**Finding the pressure that gives W2MoS9 (Cmmm) the wanted mean nearest-neighbour distance**

Goal: the pressure that brings the mean nearest-neighbour distance of W2MoS9 (Cmmm) to 2.309 Å, within 0.001 Å. Each run is a calculation with GFN1-xTB in tblite 0.8.0. Runs are possible only at the following settings: 0, 1, 2, 3 and 4 GPa.

I start at 0 GPa, which gives 2.331 Å. The value so far is too high. Since pressure usually brings the atoms closer together, the next run moves to 2 GPa, which gives 2.316 Å. A straight line through the last two runs reaches the target at about 2.9 GPa. The nearest available setting is 3 GPa, which gives 2.309 Å. This lies within the tolerance of the target, so the search ends here.

The runs described so far are listed below in the order in which they were done.

| pressure (GPa) | mean nearest-neighbour distance (Å) |
|---|---|
| 0 | 2.331 |
| 2 | 2.316 |
| 3 | 2.309 |